# Finding the biaxial strain in the (100) plane at which ZrO2 (Pca2_1) has the desired mean nearest-neighbour distance

The question is at which biaxial strain in the (100) plane the mean nearest-neighbour distance of ZrO2 (Pca2_1) reaches 2.098 Å, within 0.002 Å. I answered it with rigid-ion Morse calculations in LAMMPS 22 Jul 2025. Only -1, 0, +1 and +2 % are available as settings for the runs.

I started at +2 %, which gives 2.130 Å. So far the value is too high. The next setting follows from the fact that stretching a crystal usually moves its atoms apart, which points to +1 %. Its result is 2.118 Å.

Linearly, the last two runs point to about -0.7 %. The nearest setting is -1 %, and the calculation there gives 2.097 Å. This is close enough to 2.098 Å, and the search ends after three runs.